Calculations with PET-OMat-S in UPET are used to find the biaxial strain in the (001) plane at which the density of AlGa4InSb6 (Cm) equals 5.313 g/cm³ to within 0.020 g/cm³. Within this work, runs are possible at -3, -1.5, 0, +1.5 and +3 % and at no other settings.

First, +1.5 % is tried, giving 5.029 g/cm³. It is known that stretching a crystal usually lowers its density. With the present value too low, the next run therefore uses −1.5 %, which yields 5.220 g/cm³. From a straight line through the last two points, about −3.0 % should reach the target. Running at the nearest setting, −3 %, gives 5.317 g/cm³. This is within the tolerance, so the search ends here.